## Target lattice parameter a for Si3Ge (P-4m2): search over share of Si replaced by C

At which share of Si replaced by C does the lattice parameter a of Si3Ge (P-4m2) reach 2.887 Å, within 0.050 Å? Calculations with SCAN in VASP answer this. Calculations can be run at 0, 33.3, 50, 83.3 and 100 % and at no other settings.

At 83.3 %, the first calculation gives 3.030 Å. The value is too high. With only one run the direction is unknown, so the next run probes 33.3 % and gives 3.547 Å. Drawing a straight line through the last two runs puts the target at about 97 %. The run at 100 %, nearest to it, gives 2.853 Å. The tolerance is met, which completes the search after three runs.

For reference, the runs described above are listed below in the order they were carried out.

```
share replaced (%),a (Å)
83.3,3.030
33.3,3.547
100,2.853
```